### How I found the share of Sn replaced by Sb for a chosen formation energy in LaRhSn (P-62m)

Here the goal is a formation energy of −0.9748 eV/atom for LaRhSn (P-62m), to within 0.0010 eV/atom, by adjusting the share of Sn replaced by Sb. I did the calculations with PBEsol in VASP. Keep in mind that I can only compute at 0, 33.3, 66.7 and 100 %.

First I tried 0 %. That gives −0.8991 eV/atom. With the first run placed at one end of the range of settings and its result too high, all remaining candidates lie on a single side. Among them, 66.7 % comes next, and it gives −0.9716 eV/atom. The last step helped but wasn't enough, so I went further to 100 %, which comes out at −0.9742 eV/atom. This is close enough to −0.9748 eV/atom, so no further runs were needed.